ScAl2InO6 (R3): the biaxial strain in the (10-10) plane needed for a wanted in-plane stress

At which biaxial strain in the (10-10) plane does the in-plane stress of ScAl2InO6 (R3) reach 6.011 GPa, within 0.600 GPa? I answer this with PBEsol calculations in VASP 6.6.1. The settings I can compute are limited to -2, -1, +1 and +2 %.

The first run, at -1 %, gives -3.206 GPa. Result so far: too low. It is known that more stretching needs more tensile stress, which points to +1 %. That run gives 3.095 GPa. Fitting a straight line to the last two runs, I expect the target near +1.9 %. The run at +2 %, the nearest option, gives 6.037 GPa. The value is close enough to 6.011 GPa, so I end the search after three runs.